Volume per atom of TiTaN2 (P-6m2) as a function of pressure

Aim: to find the pressure at which the volume per atom of TiTaN2 (P-6m2) reaches 9.97 Å³, within 0.01 Å³. Method: PET-MAD-S 1.6 calculations in UPET 0.3.1. No setting other than 0, 2, 4 and 8 GPa can be used in the runs.

An initial run at 0 GPa returns 10.03 Å³. The current result is too high. It is known that pressure lowers the volume per atom, so the search moves to 2 GPa, where the value is 9.96 Å³. At 2 GPa, with 9.96 Å³, the target is met. The search took two runs.